### Finding the biaxial strain in the (0001) plane that gives CaSnBi2O6 (R-3) the wanted strain normal to the plane

Goal: find the biaxial strain in the (0001) plane that brings the strain normal to the plane of CaSnBi2O6 (R-3) to -0.28 % within 0.06 %, using PBE calculations in GPAW 26.7.0. Runs are available only at -1.5, -0.75, +0.75 and +1.5 %.

My first setting was -1.5 %, which gives 0.71 %. The value so far is too high. Since a crystal that is stretched in a plane usually gets thinner across it, I moved to +0.75 %, which gave -0.29 %. This is close enough to the target of -0.28 %, and the search ends after two runs. An interpolation between the runs puts the exact value of -0.28 % at about +0.728 %.